Biaxial strain in the (001) plane as a route to a target density in Ti2NbMoO8 (C222)

Calculations with PET-OMat-S in UPET are used to find at which biaxial strain in the (001) plane the density of Ti2NbMoO8 (C222) comes to 4.483 g/cm³, within 0.009 g/cm³. Runs could be performed at -4.5, -3, -1.5 and 0 % and at no other settings.

The first run, at 0 %, gives 4.429 g/cm³.

The value so far was too low. Since stretching a crystal usually lowers its density, the next run moved to -1.5 %, which gave 4.485 g/cm³. The result falls within the tolerance, which concluded the search.